We search 17 crystals that contain samarium for a volume per atom of 18.49 Å³, within 0.30 Å³, running PBE in VASP for one candidate at a time.

Below, each candidate appears with its mean atomic mass, which is already known.

| candidate | structure | mean atomic mass (u) |
|---|---|---|
| Sm3Fe2Ge7 | Cmmm | 89 |
| SmYMn4Ge4 | P4/mmm | 75 |
| SmDyFe17 | R3m | 66 |
| SmZn2Pd2 | I4/mmm | 99 |
| SmMn16Co12 | I-43m | 60 |
| SmAlCo | Pnma | 79 |
| Sm3Co8Sn4 | P6_3mc | 93 |
| Sm2Mn5Si8 | P-3m1 | 53 |
| SmMn4SiGe | Pnnm | 67 |
| Sm2Ni3Sn | P6_3/mmc | 99 |
| Sm4Cd3Co2P6 | Cmcm | 83 |
| SmCrS3 | Pnma | 60 |
| Sm3Co2B6 | P6_3/m | 58 |
| La2SmNi2Sb7 | Cmmm | 116 |
| SmGa3Pt | I-4m2 | 111 |
| SmPtSi3 | I4mm | 86 |
| Sm2Al2Fe9Co6 | R-3m | 64 |

We choose candidates with one rule in mind: in earlier results for crystals that contain samarium, those with a higher mean atomic mass mostly had a larger volume per atom. Candidate one: Sm3Co2B6. Result: 14.46 Å³. That's too low, so next is a crystal with a higher mean atomic mass: SmAlCo, at 79 u. It gives 18.58 Å³. This is the crystal we were looking for, so the search ends here.